### Finding the biaxial strain in the (0001) plane that gives ZrMoN2 (P-3m1) a chosen volume per atom

Using PBE in the unnamed code, we search for the biaxial strain in the (0001) plane at which the volume per atom of ZrMoN2 (P-3m1) comes to 11.41 Å³, allowing a deviation of 0.01 Å³. The setting must come from the list 0, +0.5, +1 and +1.5 %, as these are the only values at which a run is possible.

The first run, at 0 %, gives 11.16 Å³. So far the value is too low. Given that stretching a crystal usually gives it more volume, the search turns to +0.5 %, where the calculation yields 11.25 Å³.

The last two runs, joined by a straight line, point to roughly +1.39 %. We choose +1.5 %, the nearest available setting, and find 11.41 Å³. This meets the target 11.41 Å³ within the tolerance and ends the search after three runs.